Calculations with PBE in Quantum ESPRESSO 7.5 were run on 10 crystals that contain phosphorus, one at a time, to find one whose effective electron mass reached 0.396 mₑ within 0.030 mₑ.

The minimum direct gap of each candidate was already known from earlier calculations:

| candidate | structure | minimum direct gap (eV) |
|---|---|---|
| Mg3Cd3P4 | P-42m | 0.304 |
| InP | wurtzite | 0.498 |
| Ga5As2P3 | R3m | 0.790 |
| KNaP2O6 | R3 | 4.724 |
| BaBPF10 | P-62m | 7.210 |
| Ba2SbPO6 | Fm-3m | 2.557 |
| Ga3PO7 | R3m | 3.138 |
| Zr2Co2SbP | R3m | 1.053 |
| PH4F | P6_3mc | 5.647 |
| Li3PO4 | Pnma | 5.861 |

For crystals that contain phosphorus, earlier results showed minimum direct gap and effective electron mass rising together: where the minimum direct gap was larger, the effective electron mass was mostly larger as well. The candidates were chosen accordingly.

1. The first crystal calculated was PH4F, with a result of 0.545 mₑ.
2. Result too high. Moved to a smaller minimum direct gap with KNaP2O6 (4.724 eV): 0.499 mₑ.
3. A straight line through the last two results put the target at a minimum direct gap of about 2.657 eV. Of those left, Ba2SbPO6 came nearest (2.557 eV) and gave 0.381 mₑ.

Its result lay within the tolerance, so this was the crystal looked for. The search ended after three runs.